### Finding the pressure that gives AlW2N3 (Immm) the wanted density

This memo records a search for the pressure at which AlW2N3 (Immm) reaches a density of 12.919 g/cm³, give or take 0.030 g/cm³. All runs use PBE in CP2K. Runs are available only at 0, 4, 8, 12 and 16 GPa.

At 0 GPa the result is 12.630 g/cm³. It is known that pressure raises the density. The value I have is too low, so I stepped to 8 GPa on the appropriate side and obtained 12.933 g/cm³. The result is within tolerance of the target, so no further runs are needed. Total: two runs.